### Finding the biaxial strain in the (001) plane that gives Ba2TiSnO6 (P4/mmm) a target minimum direct gap

The goal is a minimum direct gap of 3.545 eV, within 0.009 eV, for Ba2TiSnO6 (P4/mmm), and the setting we vary is the biaxial strain in the (001) plane. All runs use HSE06 in VASP. These calculations start from structures that had already been relaxed with PBE. Only the settings -3, -2, -1 and 0 % are available for runs, so the search is limited to these.

Starting from 0 %, the result is 3.366 eV. The first run used the setting at the very end of the range, and its result came out too low. That leaves only the settings on one side of it, so the next run used -2 %, which gave 3.502 eV. From a straight line through the previous two points, the target should lie at roughly -2.6 %. Running at the nearest setting, -3 %, gives 3.540 eV. This meets the tolerance, and the search is finished.

The runs discussed so far are summarised below, from first to last.

| strain (%) | minimum direct gap (eV) |
|---|---|
| 0 | 3.366 |
| -2 | 3.502 |
| -3 | 3.540 |